The aim was to find the strain along [11-20] under uniaxial stress at which the transverse strain of InCuSeS (R3m) reached 0.14 %, within 0.03 %. Calculations with PBE in VASP were used to answer this. The set of settings at which runs could be made was restricted to -1, -0.5, +0.5 and +1 %.

The first run, at -1 %, gave 0.31 %. The run left the value too high. As a crystal that is stretched in one direction usually shrinks across it, the setting was moved to +0.5 %, and the result was -0.16 %. The last two runs, joined by a straight line, pointed to about -0.46 %. At -0.5 %, the closest available setting, the result was 0.15 %. With the result within the tolerance around the target of 0.14 %, the search was complete after three runs.

The complete set of runs, in the order they were submitted, is given in the table that follows.

| strain (%) | transverse strain (%) |
|---|---|
| -1 | 0.31 |
| 0.5 | -0.16 |
| -0.5 | 0.15 |